The question here is which of 12 crystals of space group P4/mmm that contain rhodium has an elastic constant C33 of 332 GPa, within 10 GPa. The elastic constant C33 is calculated with PBEsol in Quantum ESPRESSO, one candidate at a time. The formation energy of each candidate is known from earlier calculations and is listed below.

```
candidate  formation energy (eV/atom)
Al2PtRh                       −1.0029
Al2CuRh                       −0.6541
NbRhIr2                       −0.6042
NbNi2Rh                       −0.3900
NbRh                          −0.4348
TaRh2Ir                       −0.6532
Al2NiRh                       −0.8520
Al2RhIr                       −1.0104
VRh                           −0.3802
NbCo2Rh                       −0.2812
TaCo2Rh                       −0.3507
AlCuRh2                       −0.5173
```

In earlier results for crystals of space group P4/mmm that contain rhodium, the elastic constant C33 was mostly higher when the formation energy was higher. The next candidate is chosen with this in mind.

We start with TaCo2Rh. Its elastic constant C33 is 420 GPa.

The value is too high, which points to a lower formation energy. The next choice, NbRhIr2 at −0.6042 eV/atom, yields 517 GPa.

With NbRhIr2 the value moved the wrong way, despite its formation energy. Other factors matter too, and the search goes on. Since the result exceeds the target, the next choice is Al2RhIr, whose formation energy of −1.0104 eV/atom is lower. It yields 326 GPa.

So this is the crystal that was looked for, and no further candidates need to be checked.